## Search over the share of Te replaced by Se for a specified density in NbTe2 (C2/m)

At what share of Te replaced by Se does the density of NbTe2 (C2/m) reach 6.777 g/cm³, to within 0.050 g/cm³? This is answered with a series of PBE+D3(BJ) calculations in GPAW. The permitted settings are fixed at 0, 16.7, 50, 83.3 and 100 %, and no other values can be requested.

A first calculation at 83.3 % returns 6.914 g/cm³. The value is above the target. With only one point, the direction is not yet known, so the next run is at 16.7 %, giving 7.625 g/cm³. Drawing a straight line through the two most recent points suggests about 96 %. The closest setting that can be used is 100 %, yielding 6.751 g/cm³. This lies within the tolerance, so the search ends.